## The effective hole mass of crystals that contain magnesium and the search for a target value

The question was which of 9 crystals that contain magnesium would reach an effective hole mass of 0.756 mₑ, to within 0.050 mₑ. To answer it, the effective hole mass was calculated for one candidate after another with r2SCAN+rVV10, using VASP 6.6.1. All crystals had first been relaxed with PBEsol, and these structures were then used for the calculations.

The following table gives the minimum direct gap of the candidates, which had been calculated earlier.

| candidate | minimum direct gap (eV) |
|---|---|
| LaLuMgSe4 (I4mm) | 2.0 |
| MgGeP2 (I-42d) | 1.6 |
| Mg2SiGeN4 (P2_1) | 4.2 |
| Mg5Se2S3 (R3m) | 3.3 |
| Mg5PbSe4S2 (Cm) | 2.2 |
| LaLuMgO4 (I4mm) | 3.5 |
| MgZn5O6 (C222) | 1.5 |
| Mg2TiGeO6 (R3) | 3.8 |
| Mg4HgTe5 (R3m) | 1.1 |

Earlier results for crystals that contain magnesium showed that those with a larger minimum direct gap mostly had a larger effective hole mass, and this was used to guide the choice of candidates.

For the first candidate, Mg4HgTe5, the effective hole mass was 0.259 mₑ. Because the result was too low, the search turned to a larger minimum direct gap. LaLuMgSe4, with a minimum direct gap of 2.0 eV, gave 0.621 mₑ. A linear estimate from the last two results placed the target at a minimum direct gap of about 2.3 eV. The nearest candidate left was Mg5PbSe4S2 (2.2 eV), which gave 0.776 mₑ. This matched the target of 0.756 mₑ, and the search was stopped.